The task was to determine the pressure that brings the density of Ti4Co7Ge6 (Im-3m) to 7.81 g/cm³ within 0.01 g/cm³. I used PET-OMat-S in UPET 0.3.1 for this. Please keep in mind that the runs are restricted to 0, 1.5, 3, 4.5 and 6 GPa.

The first run, at 0 GPa, gave 7.69 g/cm³. It is known that pressure raises the density. As the value was too low, the next run used 3 GPa, and the result was 7.82 g/cm³. With this result the target is met within the tolerance, after two runs. Interpolating between the runs, exactly 7.81 g/cm³ would be reached at about 2.77 GPa.